Among 15 crystals of two elements, we look for one whose mean nearest-neighbour distance is 2.174 Å, to within 0.060 Å. Each candidate is calculated separately with WC, using Quantum ESPRESSO.

Below, the candidates are listed with their mean atomic mass, which we know beforehand.

| candidate | structure | mean atomic mass (u) |
|---|---|---|
| Al2O3 | R-3c | 20.39 |
| CdO | zinc blende | 64.20 |
| NiSb | NiAs type | 90.23 |
| HgS | zinc blende | 116.33 |
| ZnO | zinc blende | 40.69 |
| RuO2 | rutile | 44.36 |
| TiPt3 | Cu3Au type | 158.28 |
| KBi2 | cubic Laves | 152.35 |
| MgTe | zinc blende | 75.95 |
| RhRu7 | P-6m2 | 101.30 |
| LaIn3 | Cu3Au type | 120.84 |
| Ag2O | Pn-3m | 77.25 |
| NbAl3 | I4/mmm | 43.46 |
| LaMg | CsCl type | 81.61 |
| AlSb | rock salt | 74.37 |

The choice is guided by what earlier results show for crystals of two elements. Within this group, a higher mean atomic mass mostly comes with a larger mean nearest-neighbour distance. The calculation for LaIn3 comes first and gives 3.333 Å. We are above the target, and a crystal with a lower mean atomic mass comes next: ZnO, at 40.69 u. Its result is 1.972 Å. A linear estimate gives a mean atomic mass of about 52.59 u. Among the remaining candidates, RuO2 comes closest at 44.36 u. It gives 1.937 Å. For RuO2, the value went the wrong way, contrary to the rule of thumb. The mean atomic mass evidently does not decide everything, and the search goes on. We are below the target, and a crystal with a higher mean atomic mass comes next: AlSb, at 74.37 u. Its result is 2.850 Å. Since the value is too high, the next candidate should have a lower mean atomic mass. We take CdO, with 64.20 u, which gives 2.196 Å. The result lies within the tolerance, which makes this the crystal sought. No further candidates need to be checked.